### Finding the strain along [001] under uniaxial stress that gives CaS (rock salt) a chosen uniaxial stress

This section looks for the strain along [001] under uniaxial stress at which the uniaxial stress of CaS (rock salt) comes to 1.6 GPa (to within 0.2 GPa). The calculations use PBEsol in VASP. Only the settings -2, -1, +1 and +2 % are available for calculation.

A first calculation at -1 % yields -1.4 GPa. The current value is too low. It is known that more stretching needs more tensile stress, so the appropriate next step is +2 %, for which the value is 2.3 GPa. A linear estimate from the last two runs puts the target at roughly +1.4 %. We therefore run at +1 %, the closest available setting, and obtain 1.2 GPa. Since +1 % and +2 % are adjacent settings whose results lie on opposite sides of 1.6 GPa, and neither is close enough, no setting satisfies the tolerance. The best available is +1 %, which gives 1.2 GPa. Linear interpolation suggests the target would lie at about +1.4 %.

Below, the runs just described are listed in the order in which they took place.

```
strain (%)  uniaxial stress (GPa)
-1                           -1.4
2                             2.3
1                             1.2
```